# Which biaxial strain in the (100) plane gives ScAl3O6 (Cm) the density I want

Goal: a density of 3.478 g/cm³ for ScAl3O6 (Cm), within 0.007 g/cm³, by adjusting the biaxial strain in the (100) plane. Calculations: r2SCAN, VASP. Runs are possible at 0, +1.2, +2.4 and +3.6 % and at no other settings.

I started at +3.6 %, which gives 3.464 g/cm³. The result so far is too low. Since stretching a crystal usually lowers its density, I moved to +2.4 %, which gives 3.500 g/cm³. Result of the search: no setting fits. 3.478 g/cm³ falls between the results for the neighbouring settings +2.4 % and +3.6 %, outside the tolerance of both. Closest is +3.6 % (3.464 g/cm³). A straight line through the two results crosses the target at about +3.1 %.